## Search over biaxial strain in the (001) plane for a chosen volume per atom in Ni4Si3Ge (Pm)

The volume per atom of Ni4Si3Ge (Pm) is to be brought to 12.626 Å³, within 0.020 Å³, by adjusting the biaxial strain in the (001) plane. Each setting is calculated with PET-OMat-S using UPET 0.3.1. Calculations are available only at the following settings: -2.4, -1.2, 0, +1.2 and +2.4 %.

Starting at 0 %, the result is 12.497 Å³. Because stretching a crystal usually gives it more volume, a value that is too low points the search towards +2.4 %, where the result is 12.743 Å³. Drawing a straight line through the last two results gives about +1.3 % for the target. The run is made at +1.2 %, the nearest available setting, and yields 12.621 Å³. This value is acceptable, being within the tolerance, and the search concludes with three runs in all.